Among 9 films with (001) faces that contain tellurium, which one has a surface energy of 1.0 J/m², within 0.1 J/m²? We calculate the surface energy one candidate at a time with PBEsol in the unnamed code. Each candidate's mean nearest-neighbour distance is already known from earlier calculations, and the table below lists them:

| candidate | crystal structure | film | mean nearest-neighbour distance (Å) |
|---|---|---|---|
| Tl2HgSiTe4(001) | I-42m | 14.0 Å | 2.8027 |
| TaTeS(001) | I-4m2 | 5.2 Å | 2.5114 |
| PbTe(001) | rock salt | 16.1 Å | 3.1122 |
| In2Te(001) | C2/m | 12.6 Å | 3.0055 |
| YbTe(001) | rock salt | 6.2 Å | 3.0599 |
| Sr5TeSe4(001) | I4/m | 6.3 Å | 3.0626 |
| FeSbTe(001) | P2_1/c | 5.9 Å | 2.5376 |
| RhAsTe(001) | P2_13 | 6.2 Å | 2.4470 |
| Te11Se(001) | C2 | 5.9 Å | 2.9274 |

What guides the choice is a trend in earlier results for films with (001) faces that contain tellurium: where the mean nearest-neighbour distance is larger, the surface energy is mostly lower. Beginning with FeSbTe(001), we get a surface energy of 0.7 J/m². The value is too low. The next choice is therefore RhAsTe(001), which has a smaller mean nearest-neighbour distance of 2.4470 Å, and its result is 1.0 J/m². RhAsTe(001) comes out at 1.0 J/m², which meets the target, and the search ends after two runs.